A worked search: the band gap of crystals that contain magnesium

In this example we had 12 crystals that contain magnesium and wanted to find one with a band gap of 4.6 eV, within 0.2 eV. We calculated the band gap with rVV10 in Quantum ESPRESSO, one candidate at a time.

For each candidate, the mean nearest-neighbour distance was available from earlier calculations, and we gathered these values into the table below.

<table>
<tr><th>candidate</th><th>structure</th><th>mean nearest-neighbour distance (Å)</th></tr>
<tr><td>Mg2Ni</td><td>antifluorite</td><td>2.659</td></tr>
<tr><td>KMg2Ga</td><td>F-43m</td><td>3.258</td></tr>
<tr><td>CaMgC2O6</td><td>R-3</td><td>1.487</td></tr>
<tr><td>LaMg</td><td>CsCl type</td><td>3.429</td></tr>
<tr><td>MgSnS2</td><td>P4/nmm</td><td>2.623</td></tr>
<tr><td>Mg2Pd</td><td>antifluorite</td><td>2.737</td></tr>
<tr><td>MgZnCl4</td><td>P2/m</td><td>2.507</td></tr>
<tr><td>MgO</td><td>rock salt</td><td>2.126</td></tr>
<tr><td>Mg2Cu</td><td>antifluorite</td><td>2.719</td></tr>
<tr><td>MgSiAs2</td><td>I-42d</td><td>2.465</td></tr>
<tr><td>MgCdS2</td><td>P-4m2</td><td>2.488</td></tr>
<tr><td>MgCdO2</td><td>P4/mmm</td><td>2.296</td></tr>
</table>

We used a trend seen in earlier results for crystals that contain magnesium: those with a larger mean nearest-neighbour distance mostly had a smaller band gap. This guided which candidate we picked.

1. We began with Mg2Ni and obtained a band gap of 0.0 eV.
2. This was too low, so next we chose a crystal with a smaller mean nearest-neighbour distance: MgO, whose mean nearest-neighbour distance is 2.126 Å. It gave 4.5 eV.

Since this matched the target of 4.6 eV closely enough, we had found the crystal we wanted.